Finding a target transverse speed of sound among crystals that contain indium

Among 11 crystals that contain indium, one with a transverse speed of sound of 2.4 km/s, within 0.1 km/s, is sought. Calculations use PET-OMAD-S in UPET, for one candidate at a time.

The table below gives the known mean atomic mass of each candidate.

```
candidate   structure  mean atomic mass (u)
Li2InPb        P4/mmm                  84.0
Al2GaIn2N5      I-4m2                  42.3
AlIn5Sb4N2         Pm                  93.0
Al2GaInN4          Pm                  36.8
Al2InP3          Imm2                  43.6
GaInSb2         P-4m2                 107.0
GaIn4Sb3P2         Cm                  95.6
InSb             C2/m                 118.3
AlInCu2Te4        I-4                  97.4
InAuPd2         P-3m1                 131.2
Al2In3As4N        R3m                  71.2
```

In earlier results for crystals that contain indium, the mean atomic mass and the transverse speed of sound mostly move in opposite directions. A higher mean atomic mass thus points to a lower transverse speed of sound. This guides the choice.

1. The search begins with AlIn5Sb4N2, which gives a transverse speed of sound of 1.9 km/s.
2. Too low. The next candidate should have a lower mean atomic mass. Al2In3As4N, at 71.2 u, gives 2.4 km/s.

This is the answer. Al2In3As4N reaches 2.4 km/s and meets the target after two runs.